This section shows how the strain along [0001] under uniaxial stress needed for a volume per atom of 12.933 Å³ in FeRuBi2O6 (R3) can be found by calculation. We accept a deviation of 0.020 Å³ and use SevenNet-l3i5 in SevenNet. Only the settings -3, -1.5, 0, +1.5 and +3 % are available for the calculations.

The first run, at 0 %, gives 12.782 Å³.

Our result is too low, and we use what is known to decide the next step. As stretching a crystal usually gives it more volume, the appropriate setting is +1.5 %. With it we obtain 12.877 Å³.

Assuming a straight line through the two most recent points, we expect the target at about +2.4 %. The run at +3 %, the nearest available setting, gives 12.967 Å³.

The search ends without a setting that meets the tolerance. The target of 12.933 Å³ lies between the results for +1.5 % and +3 %, which are neighbouring settings, but neither result is close enough. The closer of the two is +3 %, with 12.967 Å³. A straight line between the two results reaches the target at about +2.4 %.

The table below lists all the runs described above, in the order in which they were carried out.

| strain (%) | volume per atom (Å³) |
|---|---|
| 0 | 12.782 |
| 1.5 | 12.877 |
| 3 | 12.967 |